The task is to find the strain along [1-100] under uniaxial stress at which SrGa2 (P6/mmm) has a maximum zone-centre phonon frequency without LO shift of 231 cm⁻¹, within 1 cm⁻¹. The runs use r2SCAN in GPAW. Only the following settings are available: -4.5, -3, -1.5 and 0 %.

A first calculation at 0 % yields 222 cm⁻¹. The first run used a setting at one end of the range. Its result was too low. Only settings on one side remain. The next run uses -3 % and gives 240 cm⁻¹. A straight line through the last two runs reaches the target at about -1.5 %. The nearest available setting is -1.5 %. It gives 231 cm⁻¹. The result is close enough to the target 231 cm⁻¹. No further run is needed.